The task is to find, among 14 crystals that contain phosphorus, one whose formation energy equals −0.3715 eV/atom to within 0.0300 eV/atom. Candidates are calculated one after another with LDA, using VASP 6.6.1.

The following table gives the volume per atom for every candidate, taken from earlier calculations.

| candidate | structure | volume per atom (Å³) |
|---|---|---|
| In3AsPN | P3m1 | 22.1 |
| GaB2PN2 | I-4m2 | 9.4 |
| In3As2P | Imm2 | 26.6 |
| LiCo6P4 | P-6m2 | 10.6 |
| Ga5SbAs2P2 | I-4m2 | 22.1 |
| Ti2GaP3 | P-6m2 | 15.3 |
| CoP | WC type | 11.4 |
| Cs4VTlP4 | I222 | 32.3 |
| TaNbWAsP2 | Cm | 15.4 |
| GaAlP2 | P3m1 | 19.9 |
| AlTlAsP | R3m | 24.4 |
| Ga4AsP3 | Pmm2 | 20.2 |
| Al6AsP2N3 | P31m | 15.0 |
| In4AsP3 | Pmm2 | 25.4 |

In crystals that contain phosphorus, as earlier calculations show, a larger volume per atom mostly coincides with a higher formation energy. The search takes this tendency as its guide.

1. The first calculation, for In4AsP3, yields −0.2099 eV/atom.
2. The last result lies above the target, which points to a crystal with a smaller volume per atom. In3AsPN, at 22.1 Å³, produces −0.0198 eV/atom.
3. The result for In3AsPN moved away from the target, against the rule of thumb, so the volume per atom is evidently not all that counts. The search continues. With the value above the target, CoP is chosen for its smaller volume per atom of 11.4 Å³. Its result is −0.5113 eV/atom.
4. The target should lie near a volume per atom of 14.4 Å³, by a straight line through the last two results. Al6AsP2N3 has 15.0 Å³, the nearest value left. The calculation gives −0.7680 eV/atom.
5. Contrary to expectation, Al6AsP2N3 lies further from the target. The volume per atom alone does not decide the outcome, and the search goes on. Since the value is too low, the next candidate should have a larger volume per atom. Ga4AsP3, with 20.2 Å³, gives −0.3849 eV/atom.

This crystal is therefore the one sought, and the search ends here.